For Be (hcp), the question was at which share of Be replaced by Mg its mean nearest-neighbour distance would equal 3.15 Å, to within 0.05 Å. Runs with PET-OMAD-S in UPET 0.3.1 were made to answer it. Only the settings 0, 12.5, 50, 75 and 100 % were available for the runs.

Starting at 12.5 %, the first result was 2.27 Å. Too low a value had been obtained, and with only one run the direction was unclear. At 75 %, the second run gave 2.86 Å. Since the last step had not gone far enough, the search continued in the same direction to 100 %, which gave 3.16 Å. This was within the tolerance, and the search ended there. Interpolation between the runs put the setting for exactly 3.15 Å at about 99.2 %.